Using PBEsol in Quantum ESPRESSO, we calculate the longitudinal speed of sound of 10 crystals that contain zinc one by one until a value of 3.926 km/s, within 0.090 km/s, is found.

Earlier calculations provide the volume per atom of each candidate, listed as follows.

| candidate | volume per atom (Å³) |
|---|---|
| MgZnHgS3 (P3m1) | 22.27 |
| ZnF2 (rutile) | 11.59 |
| Mg3ZnSe4 (P4/mmm) | 19.74 |
| ZnSiS3 (Cc) | 20.29 |
| MgZnCdTe3 (P3m1) | 31.79 |
| NbZn (P4/mmm) | 15.47 |
| MgZnO2 (Cm) | 11.83 |
| HfZnCu2 (Heusler) | 14.06 |
| ZnNiAu2 (P4/mmm) | 14.34 |
| Ba3ZnCd2 (P-3m1) | 34.62 |

For crystals that contain zinc, earlier results indicate that the longitudinal speed of sound is mostly lower where the volume per atom is larger. This trend guides the search. The first candidate is NbZn, with a calculated longitudinal speed of sound of 5.489 km/s. This is above the target, so a crystal with a larger volume per atom is next: MgZnHgS3, with 22.27 Å³. It gives 4.328 km/s. To lower the result, we select MgZnCdTe3, with a larger volume per atom of 31.79 Å³. Its value is 3.496 km/s. No untried candidate has a volume per atom in the interval from 22.27 Å³ to 31.79 Å³, which is where the results and the search rule locate the wanted crystal. The search therefore stops here. The nearest result was that of MgZnHgS3, 4.328 km/s.